Screening crystals of four elements for a target estimated Vickers hardness

We looked for a crystal with an estimated Vickers hardness of 4.8 GPa, within 0.1 GPa, among 10 crystals of four elements. Each candidate was calculated in turn with PBE in VASP. The table below lists the mean nearest-neighbour distance of the candidates, taken from earlier calculations.

| candidate | structure | mean nearest-neighbour distance (Å) |
|---|---|---|
| AlGaIn2Sb4 | R3m | 2.740 |
| Al2GaSb2As | Pm | 2.581 |
| AlGaIn2P4 | Pmm2 | 2.444 |
| Ga4SbAs2P | P-42m | 2.478 |
| Al3Ga2InSb6 | P31m | 2.705 |
| Ga3SbAsP | Imm2 | 2.493 |
| AlGaIn2Sb4 | P-4m2 | 2.753 |
| AlGaInP3 | P3m1 | 2.414 |
| GaIn3SbP3 | R3m | 2.529 |
| Al5GaAsP5 | Pmm2 | 2.390 |

For crystals of four elements, earlier work had found that the estimated Vickers hardness tended to be lower when the mean nearest-neighbour distance was larger. This served as a guide in choosing candidates. The search began with AlGaInP3, which gave 6.3 GPa. As the value was above the target, Al2GaSb2As was calculated next, having a larger mean nearest-neighbour distance, 2.581 Å. It gave 4.8 GPa. It was thus the crystal that had been looked for, with a result matching the target of 4.8 GPa.